The question for this entry: at which biaxial strain in the (100) plane does the density of SiGe2C (P-4m2) reach 4.571 g/cm³, within 0.010 g/cm³? We answer it with optB86b-vdW calculations in VASP. Calculations can be done at -2, -1, 0, +1 and +2 %, and at no other setting.

At 0 % the result is 4.640 g/cm³. The value so far is too high. Since stretching a crystal usually lowers its density, the next setting to try is +1 %, which gives 4.573 g/cm³. That is within the tolerance, so the search ends here.